Minimum direct gap among crystals that contain hydrogen

Among 9 crystals that contain hydrogen, one is sought whose minimum direct gap equals 2.41 eV, to within 0.08 eV. Candidates are calculated one after another with rSCAN, using Quantum ESPRESSO 7.5. The crystal structures used in these calculations had previously been relaxed with PBEsol.

Each candidate's mean atomic mass has been determined previously and is shown below.

| candidate | structure | mean atomic mass (u) |
|---|---|---|
| AgH | wurtzite | 54.44 |
| LiAlH4 | P-43m | 6.33 |
| LiH | P6_3/mmc | 3.97 |
| CsH | rock salt | 66.96 |
| CuH | wurtzite | 32.28 |
| Ca2PH | P3m1 | 28.03 |
| RbH | rock salt | 43.24 |
| KH | rock salt | 20.05 |
| Sr2PH | P3m1 | 51.81 |

In crystals that contain hydrogen, a higher mean atomic mass has usually been associated with a smaller minimum direct gap. This observation, limited to crystals that contain hydrogen, guides the order in which candidates are examined.

For LiAlH4, the first candidate, the minimum direct gap is found to be 5.82 eV.

Since the value exceeds the target, the search turns to a crystal with a higher mean atomic mass, namely AgH (54.44 u). The result is 2.44 eV.

Accordingly, this is the crystal sought, and no further candidates need to be examined.